At which share of Mg replaced by Zn does the bulk modulus of Mg2SiGeN4 (Pc) come to 187.97 GPa, to within 1.00 GPa? This is answered here by PET-MAD-S 1.6+D3(BJ) calculations using UPET. Calculations are available only at the settings 0, 25, 50, 75 and 100 %.

The initial run is carried out at 25 % and gives 175.09 GPa. The value is below the target, and the direction of change is not yet known, so 0 % is tried next. It gives 168.53 GPa.

A linear estimate from the last two results places the target near 74 %. The closest setting available is 75 %, which yields 188.09 GPa. The tolerance is met, and no further runs are needed. In all, three runs were made.